Exercise: screening crystals with the fluorite structure by density

We look for a crystal with a density of 4.5 g/cm³, give or take 0.2 g/cm³, among 11 crystals with the fluorite structure. The calculations use PBE in the unnamed plane-wave code and are done for one candidate at a time.

To guide the search, we use the mean atomic mass of each candidate, which is already available:

\begin{tabular}{lr}
\hline
candidate & mean atomic mass (u) \\
\hline
SiSb2 & 90.54 \\
TiIn2 & 92.50 \\
CeO2 & 57.37 \\
ScAs2 & 64.93 \\
AsTe2 & 110.04 \\
GaSe2 & 75.89 \\
WF2 & 73.95 \\
ZrSi2 & 49.13 \\
TiTl2 & 152.21 \\
KZr2 & 73.85 \\
TiHg2 & 149.68 \\
\hline
\end{tabular}

Among crystals with the fluorite structure, a higher mean atomic mass mostly goes with a higher density, according to earlier results. This helps us choose the next candidate.

The first candidate is WF2, and its density comes out as 9.6 g/cm³.

This is too high, so we turn to a crystal with a lower mean atomic mass: ZrSi2, with 49.13 u. It gives 3.9 g/cm³.

Drawing a straight line through the last two points, we expect the target near a mean atomic mass of 51.74 u. The closest remaining candidate is CeO2, at 57.37 u, which yields 7.0 g/cm³.

After three runs, the search ends without finding the crystal. The rule we followed and the values already computed point to a mean atomic mass somewhere between 49.13 u and 57.37 u. None of the remaining candidates lies in that window. Of all the results, that of ZrSi2 came closest, at 3.9 g/cm³.